The aim is to find which of 13 films that contain nickel has a maximum atomic spin moment of 3.691 μB, within 0.100 μB. The maximum atomic spin moment is calculated with PBEsol in VASP, one candidate at a time.

From earlier calculations, the candidates have the following densities of states near the Fermi level.

| candidate | crystal structure | film | DOS within 0.2 eV of the Fermi level (states/eV per atom) |
|---|---|---|---|
| Mn2Fe3Ni5(101) | – | 10 Å, Mn at the surface | 0.82 |
| CoNiCu2(110) | Pmmm | 6.1 Å | 1.11 |
| Mn3Ni3Sn2(0001) | – | 8 Å, Ni at the surface | 0.81 |
| ZnFeNi2(110) | Pmmm | 4.1 Å | 0.52 |
| CoNiCu(010) | Imm2 | 8.8 Å | 1.22 |
| CoNi2(100) | C2/m | 6.0 Å | 1.47 |
| Fe3NiB2(110) | Fmm2 | 5.4 Å | 0.78 |
| Cr5Ni2(001) | – | 10 Å, Ni at the surface | 1.21 |
| CoNi4(100) | C2/m | 10.6 Å | 1.40 |
| FeNiCu(11-20) | P3m1 | 5.0 Å | 0.91 |
| FeNi2Pt(110) | Pmmm | 4.2 Å | 1.07 |
| MnInNi2(110) | Heusler | 4.2 Å | 0.69 |
| Ni2Cu3(001) | C2/m | 15.9 Å | 0.88 |

In films that contain nickel, earlier results link a higher density of states near the Fermi level mostly to a smaller maximum atomic spin moment. This trend guides which candidate comes next.

Mn2Fe3Ni5(101) comes first and gives 3.256 μB. The value is below the target. A candidate with a lower density of states near the Fermi level, MnInNi2(110) at 0.69 states/eV per atom, gives 3.668 μB. With the target of 3.691 μB met within tolerance, this crystal ends the search. In total, two runs were made.